Tuning the in-plane stress of ZnGa2S4 (I-4) by biaxial strain in the (001) plane

Using SIESTA 5.4.2 with PBE, runs at several values of the biaxial strain in the (001) plane are made until the in-plane stress of ZnGa2S4 (I-4) is within 0.1 GPa of 1.2 GPa. Runs are available only at the following settings: -2, -1, +1 and +2 %.

A first run at -1 % yields -0.7 GPa. The value so far is too low. Since more stretching needs more tensile stress, the next setting to try is +1 %, and it gives 0.6 GPa. Drawing a straight line through the last two results puts the target near +1.9 %. The closest setting on offer is +2 %, and it gives 1.2 GPa. That falls within the tolerance, which completes the search in three runs.